# Reaching a chosen transverse strain in NaAu2 (cubic Laves) by adjusting strain along [110] under uniaxial stress

For NaAu2 (cubic Laves), we search for the strain along [110] under uniaxial stress that yields a transverse strain of 0.24 %, allowing a deviation of 0.05 %. Each trial is a calculation with PBEsol in SIESTA. Runs can be made at -1.5, -0.75, +0.75 and +1.5 %, but not at values in between or beyond these.

A first calculation at +1.5 % returns -0.48 %. The result up to this point is too low. It is known that a crystal that is stretched in one direction usually shrinks across it, so the setting has to be shifted accordingly, and with +0.75 % the calculation gives -0.23 %. From the last two points, a straight line hits the target at about -0.66 %. Running at -0.75 %, as close as the settings allow, yields 0.21 %. With this result inside the tolerance, the search stops, having taken three runs in total.